Biaxial strain in the (010) plane and the volume per atom of SiGe2SnO8 (Immm)

Target: a volume per atom of 9.370 Å³ ± 0.020 Å³ for SiGe2SnO8 (Immm), by adjusting the biaxial strain in the (010) plane. Calculations: PBEsol, VASP. Runs are only possible at the settings -2.4, -1.6, -0.8 and 0 %.

The first run, at 0 %, gives 9.741 Å³. The current result is too high, and stretching a crystal usually gives it more volume. The search therefore moves to −0.8 % and obtains 9.616 Å³. A straight line through the last two runs reaches the target at about −2.37 %. The nearest available setting is −2.4 %, which gives 9.369 Å³. This is within the tolerance, so the search ends.